## Screening of crystals that contain ruthenium for maximum zone-centre phonon frequency without LO shift

Which of 13 crystals that contain ruthenium has a maximum zone-centre phonon frequency without LO shift of 222.7 cm⁻¹, within 10.0 cm⁻¹? The maximum zone-centre phonon frequency without LO shift is calculated for one candidate at a time with PET-OMAD-S in UPET.

The mean atomic mass of each candidate is already known:

| candidate | structure | mean atomic mass (u) |
|---|---|---|
| HfTlIrRu | F-43m | 169.0 |
| HfRuSi | Pnma | 102.5 |
| GaRu | CsCl type | 85.4 |
| Al2NiRu | Heusler | 53.4 |
| NbAlAgRu | F-43m | 82.2 |
| TaPtRu2 | Heusler | 144.5 |
| LaRu2P2 | I4/mmm | 80.6 |
| Ta2Ru3MoSi3 | Amm2 | 93.9 |
| HfAl2Ru | F-43m | 83.4 |
| Zr3RuN4 | P-6m2 | 53.8 |
| CaRu2As2 | I4/mmm | 78.4 |
| Al2Ru | antifluorite | 51.7 |
| TaNb2Ru3 | P4/mmm | 111.7 |

Earlier results for crystals that contain ruthenium show that those with a higher mean atomic mass mostly have a lower maximum zone-centre phonon frequency without LO shift, which guides the choice of candidates. The first candidate, TaPtRu2, gives a maximum zone-centre phonon frequency without LO shift of 162.4 cm⁻¹. To raise the result, TaNb2Ru3, with a lower mean atomic mass of 111.7 u, is calculated next: 220.3 cm⁻¹. It is thus the crystal sought, found after two runs.